Screening films with (010) faces by work function

Here the goal is a work function of 5.4 eV, to within 0.1 eV, among 10 films with (010) faces. I did the calculations one by one with PBEsol in GPAW. I collected the mean nearest-neighbour distance of the candidates from earlier calculations in this table:

```
candidate        crystal structure    film  mean nearest-neighbour distance (Å)
HfTa3(010)                    Cmmm   9.5 Å                                 2.80
ZrHfCo4Si4(010)               C2/m   3.7 Å                                 2.31
FeNiF4(010)                   Cmmm  13.4 Å                                 2.01
NiPtGe2(010)                P2_1/m   3.6 Å                                 2.41
Ta2GeTe(010)                  Imm2   5.4 Å                                 2.65
CuAuSn2(010)                  Pnnm  10.9 Å                                 2.65
Ga3Bi2As(010)                 Imm2   6.5 Å                                 2.58
Cs2Rb(010)                    Fmmm  15.1 Å                                 5.04
Co2AsP(010)                 Pmn2_1  15.6 Å                                 2.23
In2BiSb(010)                P2_1/m   7.2 Å                                 3.09
```

For films with (010) faces, earlier results show that those with a larger mean nearest-neighbour distance mostly have a smaller work function, so I used that to guide the choice.

For Cs2Rb(010), my first candidate, the work function is 2.1 eV.

That is too low. The next candidate has a smaller mean nearest-neighbour distance. It is FeNiF4(010), at 2.01 Å, and it gives 5.4 eV.

So this crystal is the answer, after two runs.